Searching crystals that contain gadolinium for a target density

Which of the 10 crystals that contain gadolinium has a density of 11.597 g/cm³, within 0.090 g/cm³? To answer this, candidates were calculated one after another with MACE-MPA-0 in MACE.

Below, the candidates are listed together with their previously known mean atomic mass.

```json
[
  {"candidate": "GdLuO3", "structure": "P3m1", "mean atomic mass (u)": 76.04},
  {"candidate": "GdGa3O6", "structure": "R3", "mean atomic mass (u)": 46.24},
  {"candidate": "Gd2SO2", "structure": "P-3m1", "mean atomic mass (u)": 75.71},
  {"candidate": "Gd2O3", "structure": "P-3m1", "mean atomic mass (u)": 72.50},
  {"candidate": "GdTl3", "structure": "Cu3Au type", "mean atomic mass (u)": 192.60},
  {"candidate": "LaGdRu6Sn4", "structure": "P6/mmm", "mean atomic mass (u)": 114.78},
  {"candidate": "Gd2CuO4", "structure": "I4/mmm", "mean atomic mass (u)": 63.15},
  {"candidate": "GdBi", "structure": "rock salt", "mean atomic mass (u)": 183.12},
  {"candidate": "GdCo4Ni", "structure": "Cmmm", "mean atomic mass (u)": 75.28},
  {"candidate": "GdGa", "structure": "R-3m", "mean atomic mass (u)": 113.49}
]
```

For crystals that contain gadolinium, previous calculations indicate that those with a higher mean atomic mass mostly also have a higher density, and the next candidate was chosen on this basis.

The initial candidate was GdCo4Ni, whose density came out at 8.984 g/cm³.

With the result below the target, the search moved to GdBi, whose mean atomic mass is higher at 183.12 u, and obtained 9.283 g/cm³.

The result lies below the target. The next candidate, GdTl3, has a higher mean atomic mass (192.60 u) and gave 11.578 g/cm³.

As the value lies within the tolerance, this is the crystal sought, found after three runs.